Calculations with MACE-MPA-0 in MACE show at which biaxial strain in the (010) plane the strain normal to the plane of LuVIn (Fmm2) comes to 0.71 %, within 0.09 %. The available settings are -1.5, -0.75, +0.75 and +1.5 %. No others can be used.

We start at −1.5 %. The result is 0.94 %. The current result is too high. Because a crystal that is stretched in a plane usually gets thinner across it, the search turned to +0.75 %, which gave −0.50 %. The target lies between the results at −1.5 % and +0.75 %. The next run is at −0.75 %, between the two. It gives 0.47 %. Between the neighbouring settings −1.5 % and −0.75 %, the result passes the target of 0.71 %. Neither result is within the tolerance. The closest value is 0.94 %, from −1.5 %. A straight line between the two points meets the target at about −1.13 %.

The table shows the full set of runs in their original order.

| strain (%) | normal strain (%) |
|---|---|
| −1.5 | 0.94 |
| 0.75 | −0.50 |
| −0.75 | 0.47 |